Calculations with LDA in VASP 6.6.1 locate the biaxial strain in the (001) plane that brings the effective hole mass of Ge2SiN4 (P2_1/m) to 1.231 mₑ, within 0.008 mₑ. The computed data cover only the settings 0, +1, +2 and +3 %.

Initially, at +3 %, the value is 1.208 mₑ. With the first run at the end of the range already too low, the remaining candidates lie on one side. Of these, +1 % comes next and gives 1.253 mₑ. By a straight line through the two latest runs, the target lies at about +2.0 %, so +2 % is next, giving 1.232 mₑ. The result matches the target of 1.231 mₑ within the tolerance, so the search ends after three runs.